Screening crystals that contain nitrogen for a crystal with a given density

To find a crystal among 13 crystals that contain nitrogen whose density is 5.8 g/cm³, within 0.4 g/cm³, we run PET-MAD-S 1.6 calculations in UPET for one candidate at a time. The mean atomic mass of each candidate is already known and is listed below.

```
candidate     structure  mean atomic mass (u)
GaIn2BN4             Pm                  45.8
Hf3N2              R-3m                 112.7
Ta6CN2             P312                 125.1
Ba3GaN3          P6_3/m                  74.8
Cu4BN2Cl         P4/mmm                  41.1
Ga2InN3          Cmc2_1                  49.4
Al4InBN6           P3m1                  26.5
ZrHf5N4              Pm                 104.0
Sc2AlGaIn2N6         Pm                  41.7
Zr3Hf3C4N2         P321                  73.8
Y2Sc3AlN6          C2/m                  35.3
Hf2TaNbN4         P-6m2                  85.9
ScAlB2N4           P3m1                  18.7
```

In earlier results for crystals that contain nitrogen, the mean atomic mass and the density mostly rise together, those with a higher mean atomic mass having a higher density. We follow this trend in choosing.

For Hf3N2, the first candidate, the result is 13.6 g/cm³. Being above the target, this points to a lower mean atomic mass, so we try GaIn2BN4 at 45.8 u. It yields 6.3 g/cm³. The last two results, taken along a straight line, point to a mean atomic mass of about 41.2 u. Among those left, Cu4BN2Cl with 41.1 u is nearest, and it gives 5.7 g/cm³. That settles the search: this crystal is the one that was looked for.